Selecting among crystals that contain zirconium by band gap

The aim here is to find which of 11 crystals that contain zirconium has a band gap of 4.3 eV within 0.2 eV, calculating the band gap with LAK in VASP 6.6.1 for one candidate at a time. Before these calculations, all structures were relaxed with PBEsol.

Each candidate's mean atomic mass, available before the search, appears in the table below.

```
candidate,mean atomic mass (u)
BaZr2SnO6 (P4/mmm),53
Ba2ZrPbO6 (P4/mmm),67
ZrTaSi2 (Pmc2_1),82
Sr2ZrSnO6 (P4/mmm),48
ZrC (rock salt),52
ZrO2 (Pbca),41
ZrNbPb2O6 (P4mm),69
ZrTi3O8 (C222),30
ZrPt3Si3Ge (Pm),104
ZrAl (P4/mmm),59
ZrTiO4 (Pc),34
```

Among crystals that contain zirconium, a higher mean atomic mass has mostly gone along with a smaller band gap in earlier results, which served as a guide in this search.

The search begins with Sr2ZrSnO6, which gives a band gap of 3.8 eV. The value is too low, which points to a crystal with a lower mean atomic mass, and ZrO2, whose mean atomic mass is 41 u, yields 4.2 eV. That matches 4.3 eV within the tolerance, so this crystal is the one being looked for.